Calculations with AM05, performed in VASP 6.6.1, are used to determine the strain along [0001] under uniaxial stress at which Ba3SrNb2O9 (P-3m1) attains a minimum direct gap of 2.988 eV, within 0.004 eV. The structures used here had been relaxed previously with a separate method, PBEsol. The setting can take only the values -2, -1, 0, +1 and +2 %, and no others are available for calculation.

A first calculation at 0 % gives a value of 3.041 eV.
This value is too high, and a single run does not show which way to go. A second run is therefore made at +1 %, giving 3.062 eV.
A straight line through the last two runs reaches the target at about -2.5 %. The nearest available setting, -2 %, gives 2.987 eV.
This result lies within the tolerance, and the search ended.